For GeSiC2 (R3m), where does the density hit 4.465 g/cm³, to within 0.007 g/cm³, as we vary the biaxial strain in the (11-20) plane? We find out with GFN1-xTB in tblite 0.8.0. Now, runs can be done at -1, -0.5, 0, +0.5 and +1 %, but not at any other setting.

Our opening run at 0 % yields 4.395 g/cm³.

The value so far is too low, and since stretching a crystal usually lowers its density, the next setting to try is -0.5 %, which gives 4.428 g/cm³.

Drawing a straight line through the last two points puts the target near -1.06 %, so we go to -1 %, the closest available setting, and get 4.462 g/cm³.

This lands close enough to 4.465 g/cm³, so we are done after three runs.